**Tuning the density of CaSO4 (Cmcm) by biaxial strain in the (001) plane**

This section records a search for the biaxial strain in the (001) plane at which the density of CaSO4 (Cmcm) equals 3.10 g/cm³ to within 0.01 g/cm³. All runs used PBEsol in SIESTA. My runs can be set up at -2.4, -1.6, -0.8 and 0 % and nowhere else.

My first run was at 0 %, and the result is 2.98 g/cm³. The current value is too low. From physics, stretching a crystal usually lowers its density. The next setting is therefore −1.6 %, and there the value is 3.06 g/cm³. The linear estimate from the last two runs is about −2.40 %. I used −2.4 %, the nearest setting available, and it gives 3.10 g/cm³. With this result the search is finished, after three runs in total.